Screening of crystals that contain cobalt for a target density

Which of 12 crystals that contain cobalt has a density of 10.29 g/cm³ within 0.20 g/cm³? Candidates are calculated one after the other with PBEsol in VASP. Candidates and their known mean atomic masses:

| candidate | mean atomic mass (u) |
|---|---|
| Co5Pd3 (C2/m) | 76.7 |
| MnFeCoNi (P3m1) | 57.1 |
| CoNi3 (Cu3Au type) | 58.8 |
| Co5C8 (F-43m) | 30.1 |
| MnCoSn2 (Heusler) | 87.8 |
| CoSn (R-3m) | 88.8 |
| Lu2TiCoO6 (Fm-3m) | 55.3 |
| Sc2AlCo (P4/mmm) | 44.0 |
| ZnCoRuSi (F-43m) | 63.4 |
| CoCuPt2 (P2/m) | 128.2 |
| Co2CuRu (Imm2) | 70.6 |
| TbCoAgB2 (I-4m2) | 69.5 |

The selection uses a trend from earlier results for crystals that contain cobalt: where the mean atomic mass is higher, the density is mostly higher.

1. The search starts with MnFeCoNi, which gives 9.33 g/cm³.
2. Since the value is below the target, TbCoAgB2 is chosen next for its higher mean atomic mass of 69.5 u. It yields 9.44 g/cm³.
3. Too low. Moving to a higher mean atomic mass, the next run is Co5Pd3 (mean atomic mass 76.7 u), with a result of 10.48 g/cm³.

This crystal is the one sought, and the search ends.